At what share of In replaced by Al does the lattice parameter c of InN (wurtzite) come to 5.368 Å, within 0.040 Å? This is settled by calculations with MACE-MPA-0+D3(BJ) in MACE. Runs could be performed at 0, 25, 50, 87.5 and 100 % and at no other settings.

A first calculation at 25 % gives 5.570 Å.

With the value too high and only one run so far, a second run at 87.5 % is needed. It yields 5.093 Å.

Drawn through the last two runs, a straight line meets the target at about 51 %. The next run is at 50 %, the nearest setting, and gives 5.393 Å.

This lies within the tolerance, and the search ends after three runs.